This section reports on a search for the biaxial strain in the (001) plane at which Cs2IBr (P4/mmm) attains a volume per atom of 46.06 Å³, with a tolerance of 0.05 Å³. All runs use PBE in ABINIT. The available settings are limited to -1.5, -1, -0.5 and 0 %, and calculations at intermediate values are not possible.

The initial run was made at 0 % and produced 46.44 Å³.

It is established that stretching a crystal usually gives it more volume. Given that the value so far is too high, the next setting to examine is −0.5 %, and its result is 46.07 Å³. This value agrees with the target of 46.06 Å³ within the tolerance, and the search ends here.